At which share of Sc replaced by In would the density of ScN (rock salt) come to 4.3 g/cm³, within 0.2 g/cm³? We answered this with PBE runs in VASP. Only the settings 0, 25, 50, 75 and 100 % were accessible to the calculations.

At 50 %, the first result was 6.3 g/cm³. As the value was too high and the direction unclear, we made a second run at 25 %. The result was 5.3 g/cm³. Moving further in the same direction, we ran at 0 % and obtained 4.2 g/cm³. This met the target of 4.3 g/cm³ within the tolerance after three runs in total. Interpolating between runs, exactly 4.3 g/cm³ would have been reached at about 2.3 %.